The question here is which of 12 films that contain zirconium has a density of states near the Fermi level of 0.911 states/eV per atom, within 0.030 states/eV per atom. The density of states near the Fermi level was calculated with PBEsol in GPAW 26.7.0, for one candidate at a time.

Below, the candidates are listed together with their mean nearest-neighbour distance from earlier calculations.

```
candidate,crystal structure,film,mean nearest-neighbour distance (Å)
ZrTiSi2(010),Pmc2_1,15.4 Å,2.5148
Zr2Cu(110),I4/mmm,6.8 Å,2.7224
Zr5Ga9Si6(100),–,"10 Å, Si at the surface",2.6789
ZrAgGe(001),I4/mmm,21.5 Å,2.7288
ZrTaC2(11-20),R-3m,9.6 Å,2.1702
ZrGe(001),rock salt,5.4 Å,2.7355
ZrVC2(110),P4/mmm,6.7 Å,2.1172
Zr2TiN3(001),Immm,18.9 Å,2.1625
ZrAg(100),P4/nmm,8.6 Å,2.8584
ZrHf(11-20),WC type,11.1 Å,3.0207
ZrB12(001),Fm-3m,7.4 Å,1.7408
ZrTiC2(11-20),R-3m,9.6 Å,2.1191
```

Earlier results for films that contain zirconium show that those with a larger mean nearest-neighbour distance mostly have a higher density of states near the Fermi level. We use this to guide the choice of candidates. We started with Zr2TiN3(001), which gives 0.470 states/eV per atom. This is too low, so the next candidate should have a larger mean nearest-neighbour distance. We chose Zr5Ga9Si6(100), with a mean nearest-neighbour distance of 2.6789 Å, which gives 0.320 states/eV per atom. The rule of thumb fails for Zr5Ga9Si6(100), whose result lies further from the target. The mean nearest-neighbour distance alone does not determine the outcome, so we proceed with further candidates. Since the result is too low, we moved to a larger mean nearest-neighbour distance and calculated ZrAg(100) (2.8584 Å), obtaining 0.918 states/eV per atom. That matches the target of 0.911 states/eV per atom, so this is the crystal sought, found after three runs.